### A target band gap sought within crystals that contain nitrogen

Which of 11 crystals that contain nitrogen has a band gap of 3.682 eV, to within 0.100 eV? Candidates are calculated one after another with LDA in GPAW 26.7.0. All structures used here were previously relaxed with PBEsol. Each candidate is listed below with its previously known mean atomic mass.

| candidate | structure | mean atomic mass (u) |
|---|---|---|
| Ga8AsN7 | P3m1 | 46 |
| AlBAsN | R3m | 32 |
| Ga3AsPN | P3m1 | 55 |
| ScGaN2 | P2/m | 36 |
| Zr2HfC2N | P3m1 | 66 |
| KN3 | R-3m | 20 |
| Al5GaN6 | P3m1 | 24 |
| Ti2BrNF2 | Pmmm | 38 |
| TiAlN2 | P3m1 | 26 |
| AlGaIn3N5 | Cm | 51 |
| InTlSbN | P3m1 | 114 |

Earlier results for crystals that contain nitrogen show that those with a higher mean atomic mass mostly have a smaller band gap. This trend guides the choice of the next candidate.

Calculated first, Ga8AsN7 gives a band gap of 0.581 eV. Too low. The search turns to KN3, whose mean atomic mass of 20 u is lower, and finds 4.012 eV. A straight line through the last two results puts the target at a mean atomic mass of about 23 u. Among the remaining candidates, Al5GaN6 comes nearest, with 24 u, and it gives 3.615 eV. At 3.615 eV, the result for Al5GaN6 meets the target, and the search concludes after three runs.